For In2SeS2 (Cc), which biaxial strain in the (001) plane gives a mean nearest-neighbour distance of 2.558 Å, to within 0.003 Å? Calculations with PBEsol, run in GPAW, will tell us. Calculations can only be run at the following settings: -4.5, -3, -1.5 and 0 %.

The first run, at −1.5 %, gives 2.552 Å. Our value is too low. It is known that stretching a crystal usually moves its atoms apart, so the search continues with 0 %. This gives 2.568 Å. Although 2.558 Å falls between the results for −1.5 % and 0 %, neither is close enough, and there is no setting between them to try. We therefore report −1.5 %, at 2.552 Å, as the closest. Interpolating linearly between the two suggests the target would be reached at about −0.9 %.